Using Quantum ESPRESSO 7.5 at the PBE level, we searched for the pressure giving Zr2HfTiO8 (Cm) a minimum direct gap of 3.092 eV, within 0.008 eV. Only 0, 4, 8 and 12 GPa can be used as settings for the runs.

A first calculation at 0 GPa yields 3.032 eV. The opening run used the end setting and fell short. Only one side of the range is left to try, so the next run uses 8 GPa, giving 3.142 eV. Drawing a straight line through the last two results suggests about 4.4 GPa. The nearest setting we can use is 4 GPa, giving 3.091 eV. That is within the tolerance of the target, so the search stops here.